Here we look for the biaxial strain in the (0001) plane at which the mean nearest-neighbour distance of AlGaPN (P3m1) equals 2.0727 Å, within 0.0008 Å, based on PBE calculations in the unnamed plane-wave code. Runs are available only at the following settings: -0.8, 0, +0.8 and +1.6 %.

The search starts at 0 %, which gives 2.0626 Å. Going to +1.6 % is the natural next step, because the value is too low and stretching a crystal usually moves its atoms apart. The run at +1.6 % gives 2.0732 Å. That falls within the tolerance, which completes the search in two runs. To hit 2.0727 Å exactly, interpolation between the runs gives a setting of about +1.525 %.